### Searching crystals with the antifluorite structure for a target minimum optical phonon frequency

We search 11 crystals with the antifluorite structure for a minimum optical phonon frequency of 260.83 cm⁻¹, with a tolerance of 6.00 cm⁻¹, calculating one candidate at a time with PBEsol in VASP 6.6.1. We already know the mean atomic mass of all the candidates. The values are listed below.

| candidate | mean atomic mass (u) |
|---|---|
| Ir2Sb | 168.7 |
| Li2S | 15.3 |
| Mg2Pb | 85.3 |
| Sr2Si | 67.8 |
| Li2Pb | 73.7 |
| Pt2P | 140.4 |
| Ga2Pd | 82.0 |
| In2Ag | 112.5 |
| Al2Ru | 51.7 |
| Ga2Au | 112.1 |
| Zn2Au | 109.2 |

To guide the choice, we rely on earlier results for crystals with the antifluorite structure: where the mean atomic mass is higher, the minimum optical phonon frequency is mostly lower.

We start with Zn2Au. Its minimum optical phonon frequency is calculated to be 144.30 cm⁻¹.

The value lies below the target, and the next choice is therefore Al2Ru, with a lower mean atomic mass of 51.7 u. Its result is 264.05 cm⁻¹.

This is the crystal we were looking for, so the search stops here.